Among 12 crystals that contain neodymium, one is sought whose volume per atom equals 11.33 Å³ to within 0.40 Å³. Candidates are calculated in turn with MACE-MPA-0, using MACE 0.3.16.

The mean atomic mass is already known for each candidate and is listed below:

| candidate | structure | mean atomic mass (u) |
|---|---|---|
| NdAu2Ge2 | I4/mmm | 136.69 |
| NdAl2BO6 | R32 | 30.50 |
| NdGaO3 | Pnma | 52.39 |
| NdMn6SiGe5 | P-6m2 | 66.55 |
| NdRh2As2 | P4/nmm | 99.98 |
| NdGaO3 | R-3c | 52.39 |
| NdFeAuSi3 | P-6m2 | 80.22 |
| NdNiO3 | cubic perovskite | 50.19 |
| NdGaO3 | cubic perovskite | 52.39 |
| LaNdO3 | P3m1 | 66.23 |
| NdAu2Si2 | I4/mmm | 118.87 |
| LaNdS2 | P4/mmm | 86.82 |

The selection is guided by a trend found earlier for crystals that contain neodymium: those with a higher mean atomic mass tend to have a larger volume per atom. The search begins with NdGaO3 (R-3c). Its volume per atom is calculated to be 11.84 Å³. This is too high, so a crystal with a lower mean atomic mass is taken next: NdNiO3, whose mean atomic mass is 50.19 u. It gives 11.32 Å³. This crystal is the one sought, and the search concludes after two runs.